Let us find the biaxial strain in the (001) plane at which TaNbP2 (Pc) reaches an in-plane stress of -3.67 GPa, to within 0.60 GPa. We try settings one at a time, calculating each with VASP 6.6.1 at the LDA level. For this exercise, a calculation can be done at -1.5, -0.75, +0.75 and +1.5 %, but not in between or beyond these values.

At +0.75 %, the first calculation gives 3.21 GPa. The value so far is too high. Since more stretching needs more tensile stress, the next setting should be -1.5 %. It gives -6.41 GPa.

Using a linear estimate through the last two points gives about -0.86 %. The nearest setting is -0.75 %, and there the value is -3.27 GPa. The result falls within the tolerance, so the search is finished after three runs.